Here the goal is a density of 9.2 g/cm³, to within 0.2 g/cm³, among 12 crystals that contain cobalt. I did the calculations one by one with PET-OMat-S in UPET 0.3.1.

For each candidate I already had the mean atomic mass, shown in this table.

```
candidate            mean atomic mass (u)
ZrHfCo4 (F-43m)                     84.24
CoNiRu (I4mm)                       72.90
MnTl2CoCl6 (P-3m1)                  73.53
Al4GaCo5 (P4/mmm)                   47.23
Nb2FeCo3 (P6_3/mmc)                 69.74
Co5Mo3 (R32)                        72.81
CoPb2TeO6 (Fm-3m)                   69.69
V2Co2SiSn (P-4m2)                   61.09
TiTa2Co8W (P3m1)                    88.76
CoNi3Au2Sn2 (Fmmm)                 108.30
Fe5Co3Pt2 (R-3m)                    84.62
CoNi2Pd3 (Amm2)                     82.60
```

Among crystals that contain cobalt, a higher mean atomic mass has mostly gone with a higher density in earlier results. I relied on that when picking candidates.

I began with CoNi3Au2Sn2. Its density comes out at 12.2 g/cm³.

Since the value is too high, the next choice is TiTa2Co8W, whose mean atomic mass is lower at 88.76 u. The result is 11.9 g/cm³.

This is too high, so a crystal with a lower mean atomic mass is next: Nb2FeCo3, with 69.74 u. It gives 9.1 g/cm³.

This crystal is the one I was searching for.